Search over the pressure for a target lattice parameter b of TiVGe2 (Pmmm)

For TiVGe2 (Pmmm), the pressure giving a lattice parameter b of 3.7899 Å (within 0.0010 Å) is determined by a series of PET-OMat-S runs in UPET. Calculations are available for 0, 1.5, 3, 4.5 and 6 GPa only.

At 4.5 GPa, the first run yields 3.7786 Å. So far the value is too low. 1.5 GPa is tried next, since pressure usually shortens the lattice parameters. It gives 3.7898 Å. With this, the tolerance is satisfied. In total, two runs were made.